The aim is a crystal among 9 crystals of the Cu3Au type whose maximum atomic spin moment is 3.157 μB, within 0.100 μB. The maximum atomic spin moment is obtained with SCAN in VASP for one candidate after another. Geometries were taken from a prior relaxation with PBE.

Earlier calculations provide the density of states near the Fermi level of all candidates. They are listed here.

```
candidate  DOS within 0.2 eV of the Fermi level (states/eV per atom)
FeNi3                                                            0.6
Mn3Pt                                                            1.1
FeCo3                                                            0.6
NbNi3                                                            1.4
FePt3                                                            0.8
Fe3Pt                                                            1.0
Ni3Pt                                                            1.2
FePd3                                                            0.6
MnNi3                                                            0.5
```

Earlier results for crystals of the Cu3Au type show that those with a higher density of states near the Fermi level mostly have a smaller maximum atomic spin moment. This trend guided the choice of candidates.

1. The search starts with NbNi3, which gives 0.369 μB.
2. Since the value is below the target, FeNi3 is chosen for its lower density of states near the Fermi level of 0.6 states/eV per atom. Its result is 3.200 μB.

This crystal satisfies the target, and no further candidates are needed.